Here we're looking for the biaxial strain in the (001) plane that gives B2SbAs (P-4m2) a band gap of 0.66 eV, within 0.02 eV. The calculations are done with LDA in GPAW 26.7.0. The runs are limited to -2.25, -1.5, -0.75 and 0 %, with nothing in between.

Our first run is at 0 %, and it comes out at 0.79 eV.

Too high on the first try, and that was at the end of the range, so there is nothing further in that direction. We go to −0.75 %, which comes out at 0.70 eV.

Good direction, so we keep going to −1.5 %, which gives 0.60 eV.

Neither −1.5 % nor −0.75 % gets within the tolerance of the target, even though 0.66 eV falls between their results and there is no setting in between. Of the two, −0.75 % comes closest, at 0.70 eV. Drawing a line between them, we'd expect to reach the target near −1.05 %.